Searching among crystals that contain oxygen for a crystal with a chosen bulk modulus

Calculations at the PBEsol level in the unnamed code are used here to find, one by one, which of 9 crystals that contain oxygen has a bulk modulus of 151.85 GPa, within 4.00 GPa.

Each candidate's volume per atom, taken from earlier calculations, appears in the following table.

```
candidate,structure,volume per atom (Å³)
Mg2Zn3CdO6,P31m,12.428
YScO3,Pnma,12.053
LuScV2O8,I-4m2,12.122
ZnSiO3,Imm2,8.737
Sr4MnCuO6,C2/m,14.340
Y2GaInO6,R3,12.627
TaGaO4,C2/m,12.459
WPbO4,I4_1/a,14.813
BaSrHfSnO6,P4/nmm,13.905
```

Guiding the choice is a rule from earlier results for crystals that contain oxygen: as volume per atom rises, bulk modulus mostly falls.

For the first candidate, Mg2Zn3CdO6, the bulk modulus comes out at 127.60 GPa. Since the result is too low, YScO3 is chosen next for its smaller volume per atom of 12.053 Å³, and it gives 176.36 GPa. Joining the last two results by a straight line gives a volume per atom of about 12.241 Å³. LuScV2O8, with 12.122 Å³, is nearest among those left and yields 152.27 GPa. Here the result is within the tolerance around the target 151.85 GPa, so this is the crystal sought.